### Finding the biaxial strain in the (0001) plane at which Al2Ga3InN6 (R3) has a desired minimum direct gap

This study addressed the biaxial strain in the (0001) plane required for a minimum direct gap of 1.77 eV in Al2Ga3InN6 (R3), within 0.03 eV. The minimum direct gap was calculated with PBEsol using VASP 6.6.1. Only the settings -3, -1.5, 0, +1.5 and +3 % were available for the calculations.

The search began at 0 %, which gave 1.98 eV. The first value was too high. To find the direction of change, a run at +1.5 % was added, yielding 1.78 eV. With this value within the tolerance, the search ended.